This run series determines the pressure at which the lattice parameter c of WSe2 (P6_3/mmc) reaches 12.5737 Å, within 0.0300 Å. Each run is a PBE+D3(BJ) calculation in VASP. Runs are possible only at the following settings: 0, 1.5, 3 and 6 GPa.

A first calculation is made at 6 GPa. It returns 12.2137 Å. The current value is too low. It is known that pressure usually shortens the lattice parameters. The search therefore moves to 1.5 GPa, which gives 12.5813 Å.

This value lies within the tolerance. The search is complete after two runs. An interpolation between the runs puts the exact value of 12.5737 Å at about 1.59 GPa.